This section determines the biaxial strain in the (001) plane at which Ta3N5 (Imm2) attains a strain normal to the plane of 1.30 %, with a tolerance of 0.20 %. All runs use PET-OMAD-S+D3(BJ) in UPET. Runs are possible at -3, -1.5, +1.5 and +3 % and at no other setting.

At -3 %, the calculation yields 1.93 %.

The value so far is too high. It is known that a crystal that is stretched in a plane usually gets thinner across it. The next setting is therefore +1.5 %, on the side this points to. It gives -0.88 %.

A linear estimate from the last two runs puts the target near -2.0 %. We run at -1.5 %, the closest available setting, and obtain 0.94 %.

The settings -3 % and -1.5 % are neighbours in the list of those available. The target of 1.30 % lies between their results. Neither result falls within the tolerance. The closer of the two is -1.5 %, with 0.94 %. A straight line between the two results reaches the target at about -2.0 %.

All of these runs are collected in the following table. They appear in the order in which they were carried out.

| strain (%) | normal strain (%) |
|---|---|
| -3 | 1.93 |
| 1.5 | -0.88 |
| -1.5 | 0.94 |